Among 8 crystals of space group Cmmm that contain tungsten, we look for one with a density of states near the Fermi level of 0.64 states/eV per atom, to within 0.01 states/eV per atom. Each candidate is calculated in turn with LDA, using GPAW 26.7.0. For the structures themselves we relied on a previous relaxation with r2SCAN.

The table below lists the known mean atomic mass of each candidate.

\begin{tabular}{lr}
\hline
candidate & mean atomic mass (u) \\
\hline
TaW4Mo3 & 150.5 \\
LaWO4 & 64.5 \\
ScWO4 & 48.8 \\
VWSi4 & 57.9 \\
NbW & 138.4 \\
LuWO4 & 70.5 \\
YWO4 & 56.1 \\
HfWO4 & 71.1 \\
\hline
\end{tabular}

For crystals of space group Cmmm that contain tungsten, earlier results suggest that where the mean atomic mass is higher, the density of states near the Fermi level is mostly higher as well. That points us toward the next candidate.

1. First we calculate ScWO4 and obtain 0.37 states/eV per atom.
2. Since the value is too low, we pick a candidate with a higher mean atomic mass. That is NbW, at 138.4 u, which yields 0.64 states/eV per atom.

This is the crystal we were looking for, and the search ends here.